To find a crystal among 15 crystals that contain arsenic whose longitudinal speed of sound equals 4.557 km/s within 0.090 km/s, we calculated the longitudinal speed of sound candidate by candidate using PET-MAD-S 1.6 in UPET.

As a guide to the search, the table below lists the mean atomic mass of each candidate, which is already known.

| candidate | structure | mean atomic mass (u) |
|---|---|---|
| KSn2AsBr2 | P-6m2 | 85.2 |
| Al4SbAs3 | P3m1 | 56.8 |
| SnAs2S4 | Pnma | 56.7 |
| GaIn6As5P2 | R3m | 85.4 |
| NaSr2AsI2 | P-6m2 | 87.8 |
| InBAsP | R3m | 57.9 |
| AlIn2As3 | I-4m2 | 80.2 |
| BeGeAs2 | P3m1 | 57.9 |
| Al5Ga3Sb4As4 | Cm | 70.7 |
| Al3GaSbAs3 | Pm | 62.1 |
| Al2In4AsP5 | Pmm2 | 61.9 |
| Ca2Li2SbAs | Pmm2 | 48.5 |
| CdGeAs2 | I-42d | 83.7 |
| Ga2In4As3P3 | Cm | 76.4 |
| Al2SbAs | P4/mmm | 62.7 |

Earlier results for crystals that contain arsenic show that those with a higher mean atomic mass mostly have a lower longitudinal speed of sound, and this trend guided the choice among the candidates. The initial calculation, for Al2SbAs, gives 4.920 km/s. This is above the target, so we turned to a crystal with a higher mean atomic mass, namely Al5Ga3Sb4As4 (70.7 u), which gives 4.763 km/s. Going by a linear estimate through the last two results, the target lies at a mean atomic mass near 81.2 u. Among the remaining crystals, AlIn2As3 is closest with 80.2 u, and it gives 4.469 km/s. With agreement within the tolerance, this crystal is the one sought, found after three runs.